The task is set for Be2PtRu (P4/mmm). At which pressure does its lattice parameter a come to 2.779 Å, within 0.001 Å? Calculations with PBE in SIESTA 5.4.2 are used to answer this. Runs are possible only at 0, 2, 4, 6 and 8 GPa.

At 0 GPa, a first value of 2.782 Å is obtained. The present value is too high. The side to search is set by a known relation: pressure usually shortens the lattice parameters. Accordingly 2 GPa is used. It yields 2.779 Å. This is within the tolerance, and the search ends.